Which of 11 films that contain phosphorus has a surface energy of 1.07 J/m², within 0.02 J/m²? The surface energy is calculated for one candidate at a time, with SevenNet-l3i5+D3(BJ) in SevenNet 0.13.0. We start from earlier calculations. They give the following mean nearest-neighbour distance for the candidates.

| candidate | crystal structure | film | mean nearest-neighbour distance (Å) |
|---|---|---|---|
| AlInAsP(010) | Cc | 4.1 Å | 2.41 |
| In3As2P(100) | C2 | 6.3 Å | 2.60 |
| SrCd2P2(0001) | P-3m1 | 7.3 Å | 2.69 |
| ZnP2O6(001) | C2/c | 7.1 Å | 1.57 |
| Os2P2NCl(010) | Pc | 5.6 Å | 2.04 |
| Al2In3As3P2(11-20) | R3m | 6.2 Å | 2.47 |
| AlP(10-10) | wurtzite | 6.7 Å | 2.31 |
| Al2GaP3(010) | Cc | 17.5 Å | 2.34 |
| AlGa3As2P2(010) | Cm | 3.9 Å | 2.34 |
| GaInAsP(100) | Pmn2_1 | 6.2 Å | 2.42 |
| In2AsP(11-20) | R3m | 8.6 Å | 2.57 |

A rule from earlier results applies to films that contain phosphorus. Those with a larger mean nearest-neighbour distance mostly have a lower surface energy. So the mean nearest-neighbour distance guides the choice.

First up: In3As2P(100), with a surface energy of 0.73 J/m². The value is below the target. Next is AlP(10-10), with a smaller mean nearest-neighbour distance of 2.31 Å. It gives 1.07 J/m². That is close enough to 1.07 J/m². The search ends after two runs.